Which of 14 films with (100) faces has a minimum direct gap within 0.07 eV of 0.79 eV? Candidates are calculated one by one with PBEsol in GPAW. The mean nearest-neighbour distance of each candidate is known from earlier calculations and is listed below.

| candidate | crystal structure | film | mean nearest-neighbour distance (Å) |
|---|---|---|---|
| Al4GaAs5(100) | Imm2 | 8.0 Å | 2.4410 |
| Cd2Pb3Te5(100) | C2/m | 19.2 Å | 2.9550 |
| AlInTl2Se4(100) | I-42m | 4.0 Å | 2.6637 |
| LiBeAs(100) | P4/nmm | 14.9 Å | 2.3883 |
| HgGeSe2(100) | Pmn2_1 | 9.8 Å | 2.4427 |
| ZnPbPF(100) | P4/nmm | 5.9 Å | 2.3841 |
| Cd3Te2Se(100) | Imm2 | 4.5 Å | 2.6273 |
| MgZn4S5(100) | I-4 | 17.1 Å | 2.2759 |
| TlS(100) | I4/mcm | 11.5 Å | 2.7239 |
| CsAuBr3(100) | I4/mmm | 11.5 Å | 2.7265 |
| MgGe3SnO8(100) | – | 10 Å, Sn at the surface | 1.9097 |
| Ga3In2As5(100) | C2 | 13.9 Å | 2.5203 |
| HfTiO4(100) | P2_1 | 9.7 Å | 1.9463 |
| In3AsP2(100) | I-4m2 | 4.2 Å | 2.5021 |

The candidates are films with (100) faces. For such films with (100) faces, earlier results link a larger mean nearest-neighbour distance with a smaller minimum direct gap in most cases. The choice relies on this link. The first candidate is Al4GaAs5(100), with a minimum direct gap of 1.08 eV. The value exceeds the target, so the search moves to a larger mean nearest-neighbour distance. Ga3In2As5(100), at 2.5203 Å, gives 0.85 eV. With this result the target of 0.79 eV is met, and the search stops after two runs.